## Finding the biaxial strain in the (001) plane that gives TiPtGe (half-Heusler) a chosen volume per atom

The question here is at which biaxial strain in the (001) plane the volume per atom of TiPtGe (half-Heusler) reaches 17.419 Å³, within 0.020 Å³. We answer it with PET-MAD-S 1.6+D3(BJ) calculations in UPET 0.3.1. For this question the available settings are -0.8, 0, +0.8 and +1.6 %. Intermediate values cannot be run.

The search begins at 0 %, with a result of 17.291 Å³.

The result so far is too low, and stretching a crystal usually gives it more volume. On that basis the search continues with +1.6 %, which returns 17.530 Å³.

Drawing a straight line through the last two results, we expect the target at about +0.86 %. The nearest setting we can use is +0.8 %, and it gives 17.407 Å³.

Since this is within the tolerance, we stop here.

Below, the same runs are set out in a single table, in the order in which they were carried out.

| strain (%) | volume per atom (Å³) |
|---|---|
| 0 | 17.291 |
| 1.6 | 17.530 |
| 0.8 | 17.407 |